The question here is which of 11 crystals that contain magnesium has a band gap of 2.17 eV, within 0.09 eV. The band gap was calculated with PBEsol in the unnamed code, for one candidate at a time.

Below, the candidates are listed together with their formation energy from earlier calculations.

| candidate | structure | formation energy (eV/atom) |
|---|---|---|
| Mg2Be9Ga | P-62m | 0.3516 |
| Mg2Zn2CdS5 | Imm2 | -1.0176 |
| MgZn2Cd2Te5 | R3m | -0.4568 |
| MgNbMo2 | P2/m | 0.2359 |
| MgGe2TeO6 | Fm-3m | -1.1807 |
| Mg2HfTiO6 | R3 | -3.1108 |
| Mg2TaPt3 | P4/mmm | -0.7625 |
| Mg2CdCu3O6 | R32 | -1.2713 |
| Mg3Zn2Hg3Se8 | Cmm2 | -0.6850 |
| Mg6As3P | R-3m | -0.4475 |
| MgZrN2 | P3m1 | -1.3886 |

For crystals that contain magnesium, earlier results indicate that the band gap is mostly smaller where the formation energy is higher. The choice of candidates follows this trend.

1. The first candidate is Mg2TaPt3, whose band gap comes out as 0.00 eV.
2. This is too low, so the next candidate should have a lower formation energy. We chose Mg2HfTiO6, with a formation energy of -3.1108 eV/atom, which gives 3.83 eV.
3. The value lies above the target. A crystal with a higher formation energy is therefore next: MgZrN2, whose formation energy is -1.3886 eV/atom. It gives 2.20 eV.

That matches the target of 2.17 eV, so this is the crystal sought, found after three runs.